Which of 9 yttrium-doped crystals has a change in volume per atom of −1.132 %, within 0.200 %? We calculated the change in volume per atom with PBE in the unnamed plane-wave code, one candidate at a time.

Earlier calculations provide the distance to the site's neighbours for all candidates. The table lists them.

| candidate | crystal structure | defect | mean distance to neighbours (Å) |
|---|---|---|---|
| Mg2Zn3O5 | R-3m | Y-doped, cell of 40 atoms | 2.23 |
| La2Ti2O7 | Cmc2_1 | Y-doped, cell of 44 atoms | 2.38 |
| Ba3P4 | Fdd2 | Y-doped, cell of 28 atoms | 3.09 |
| ZrHf | WC type | Y-doped, cell of 36 atoms | 3.24 |
| ScAl2InO6 | R3 | Y-doped, cell of 40 atoms | 2.29 |
| BaPd2As2 | I4/mmm | Y-doped, cell of 25 atoms | 3.42 |
| BaSrHfTiO6 | F-43m | Y-doped, cell of 40 atoms | 2.74 |
| ZrHf3O8 | Amm2 | Y-doped, cell of 24 atoms | 2.29 |
| BaSb2O6 | P-31m | Y-doped, cell of 54 atoms | 2.48 |

For yttrium-doped crystals, earlier results show that the change in volume per atom is mostly smaller where the distance to the site's neighbours is larger. The search made use of this. The first calculation, for Y-doped Ba3P4, gives −3.147 %. To raise the result, we chose Y-doped BaSrHfTiO6, whose distance to the site's neighbours is smaller (2.74 Å). This gives −1.263 %. The result lies within the tolerance. This crystal is the one sought for a target of −1.132 %, found after two runs.